Determination of the biaxial strain in the (0001) plane at which AlGa2PN2 (P3m1) attains a specified mean nearest-neighbour distance

At which biaxial strain in the (0001) plane does the mean nearest-neighbour distance of AlGa2PN2 (P3m1) come to 1.9998 Å, to within 0.0006 Å? This is answered here by r2SCAN calculations using the unnamed code. The available settings are restricted to -1.5, -0.75, 0, +0.75 and +1.5 %.

A first calculation is made at +1.5 %, with the result 2.0083 Å. Because stretching a crystal usually moves its atoms apart, a value that is too high indicates on which side the search should continue. Accordingly, +0.75 % is tried next, and 2.0056 Å is obtained. On a straight line through the last two results the target lies near -0.86 %. This is approximated by -0.75 %, which gives 2.0001 Å. The result agrees with the target, 1.9998 Å, to within the tolerance. The search is therefore stopped.